We're looking through 11 crystals of three elements for a volume per atom of 12.71 Å³, with a tolerance of 1.00 Å³. The volume per atom of each candidate is calculated with PBEsol in VASP as we go. What we have to start with is the mean atomic mass of each one:

| candidate | mean atomic mass (u) |
|---|---|
| Si3SnO8 (Cmmm) | 27.6 |
| Cs2SnI6 (Fm-3m) | 127.3 |
| Ga3AlN4 (Cm) | 36.5 |
| LiBiSe2 (P-1) | 93.5 |
| SnPb3Se4 (Pm-3m) | 132.0 |
| In2CdO4 (spinel) | 58.0 |
| Zr2AgAs3 (P-3m1) | 85.8 |
| BAsI6 (Cm) | 105.9 |
| Ga2InN3 (P3m1) | 49.4 |
| Ti3AlC2 (P6_3/mmc) | 32.4 |
| Sr2PbSe3 (Cmmm) | 103.2 |

Going by earlier results for crystals of three elements, those whose mean atomic mass is higher mostly have a volume per atom that is larger. That steers the next pick.

Starting with LiBiSe2, we get a volume per atom of 24.70 Å³. That is too high, so a crystal with a lower mean atomic mass comes next: In2CdO4, with a mean atomic mass of 58.0 u. It gives 13.93 Å³. If the change between the last two results were linear, the target would sit at a mean atomic mass of about 54.0 u. Among those left, Ga2InN3 is closest at 49.4 u. It gives 12.69 Å³. Here we have it: this crystal is the one we wanted.